### Screening films with (11-20) faces that contain selenium for a target electron affinity

Among 10 films with (11-20) faces that contain selenium, the aim is an electron affinity of 3.88 eV within 0.03 eV. Candidates are calculated one after another with HSE06@PBE in GPAW 26.7.0. Before these calculations, all structures had been relaxed with r2SCAN.

The table below lists the band gap of each candidate, taken from earlier calculations.

```
candidate,crystal structure,film,band gap (eV)
MgZnSeS(11-20),P3m1,4.0 Å,4.050
CdSe(11-20),wurtzite,6.4 Å,2.522
ZnBeCdSe3(11-20),P3m1,4.0 Å,3.438
MgPbSeS(11-20),P-6m2,5.9 Å,1.197
MgHgSe2(11-20),R3m,6.4 Å,2.227
MgPbTeSe(11-20),R3m,6.4 Å,1.267
Mg3HgSe2S2(11-20),P3m1,8.3 Å,2.951
ZnCd2TeSe2(11-20),P3m1,6.6 Å,2.275
MgCdSeS(11-20),P3m1,4.2 Å,3.700
Cd2TeSe(11-20),P3m1,6.7 Å,2.376
```

In earlier results for films with (11-20) faces that contain selenium, those with a larger band gap were mostly the ones with a smaller electron affinity. This is used to pick the next candidate. For MgHgSe2(11-20), the first candidate, the result is 3.95 eV. The next candidate, CdSe(11-20), has a larger band gap (2.522 eV), as the last result was too high. It gives 3.88 eV. Since the result falls within the tolerance of the target, this crystal is the answer and the search ends.